This section searches 13 single layers for one with a minimum direct gap of 2.3 eV to within 0.1 eV, calculating the minimum direct gap of each candidate in turn with rev-vdW-DF2 in VASP. Table: mean nearest-neighbour distance of the candidates, from earlier calculations.

```
candidate    mean nearest-neighbour distance (Å)
ZrPtSe2S2                                 2.4762
Sc2GeSe4                                  2.6334
BiSb3Se6                                  2.8305
Sb4Te4SeS                                 2.9098
PtSnS4                                    2.4341
Sc2Ge2S5                                  2.5980
WMoO6                                     1.7872
Sc2GeTe2Se2                               2.7203
Ge3SnSe4                                  2.5805
Ga2InSe3                                  2.5231
SnAsSe3                                   2.5044
InB2N3                                    1.5666
Ge2Sb2S5                                  2.6884
```

For single layers, earlier results indicate that the minimum direct gap is mostly smaller when the mean nearest-neighbour distance is larger. This is used to select candidates. Starting with Sc2Ge2S5 gives 1.1 eV. This is too low, so a crystal with a smaller mean nearest-neighbour distance is next: WMoO6, with a mean nearest-neighbour distance of 1.7872 Å. It gives 2.1 eV. A straight line through the last two results puts the target at a mean nearest-neighbour distance of about 1.6250 Å. Of the remaining candidates, InB2N3 comes nearest (1.5666 Å). It gives 3.0 eV. The closest result was that of WMoO6, 2.1 eV. By the computed values and the search rule, the wanted mean nearest-neighbour distance lies between 1.5666 Å and 1.7872 Å. The list of untried candidates contains none in this range, and the search ends here without a match.